**Screening crystals that contain hafnium for a target density**

Which of 12 crystals that contain hafnium has a density of 8.76 g/cm³, within 0.20 g/cm³? The density is calculated with r2SCAN in VASP, one candidate at a time.

The table gives the known mean atomic mass of every candidate.

| candidate | structure | mean atomic mass (u) |
|---|---|---|
| HfNb4N5 | C2/m | 62.01 |
| SrEuZrHfO6 | F-43m | 60.53 |
| NaLaZrHfO6 | F-43m | 52.76 |
| Hf6Al2CN | C2/m | 115.09 |
| Hf2Sb2O7 | Fd-3m | 64.77 |
| Hf3CN2 | Cmmm | 95.92 |
| HfW2Si6 | C2/m | 79.41 |
| Zr3HfO8 | C222 | 48.35 |
| KScHf2O6 | Pmm2 | 53.70 |
| HfSn2N4 | P2_1/m | 67.42 |
| HfSnO4 | Cmmm | 60.20 |
| ZrHfTiN3 | C2/m | 59.93 |

Guide for the choice: in earlier results for crystals that contain hafnium, the density was mostly higher where the mean atomic mass was higher.

The calculation for Hf3CN2, the first candidate, yields 13.51 g/cm³.

Too high, so next comes a crystal with a lower mean atomic mass: KScHf2O6, at 53.70 u. It gives 6.37 g/cm³.

Linear estimate: mean atomic mass ≈ 67.83 u. Closest remaining candidate: HfSn2N4, at 67.42 u. Result: 6.82 g/cm³.

The value falls short of the target, so the next candidate has a higher mean atomic mass. HfW2Si6, at 79.41 u, gives 9.21 g/cm³.

The search for the target of 8.76 g/cm³ ends without a result. Based on the results and the guiding rule, the mean atomic mass should be between 67.42 u and 79.41 u. None of the untried candidates has a value there. The best result was 9.21 g/cm³, for HfW2Si6.